### A search over the biaxial strain in the (001) plane for a wanted band gap of ZnS (zinc blende)

We look for the biaxial strain in the (001) plane that brings the band gap of ZnS (zinc blende) to 2.044 eV within 0.010 eV, calculating with revPBE in FLEUR. The structures used here had been relaxed beforehand with a different method, PBE. The possible settings for a run are limited to -2.4, -1.2, 0, +1.2 and +2.4 %, so the answer has to be found among these values.

A first calculation at 0 % returns 2.144 eV.

The result exceeds the target. With only one run the direction is unclear, so +2.4 % is tried as a second point and gives 1.949 eV.

The last two runs, joined by a straight line, point to roughly +1.2 %. The closest setting that can be used is +1.2 %, and it yields 2.044 eV.

With this the target of 2.044 eV is met within the tolerance, and the search is complete.